Using CHGNet 0.3.0 in the chgnet package, I looked for the strain along [010] under uniaxial stress at which the volume per atom of HfTiO4 (Pmn2_1) equals 18.077 Å³ to within 0.040 Å³. I could only run the calculations at -3, 0, +1.5 and +3 %, so the answer has to come from those settings.

The first calculation, at 0 %, comes out at 17.946 Å³. So far the value was too low. It is well established that stretching a crystal usually gives it more volume, so the next setting to try was +3 %, and it gave 18.343 Å³.

By a straight line through the last two points, the target should lie around +1.0 %. At +1.5 %, the nearest setting, the result is 18.156 Å³. No available setting meets the target of 18.077 Å³ within the tolerance. It sits between the results for 0 % and +1.5 %, which are neighbours, and the nearer one is +1.5 % at 18.156 Å³. Interpolating linearly between the two puts the target at about +0.9 %.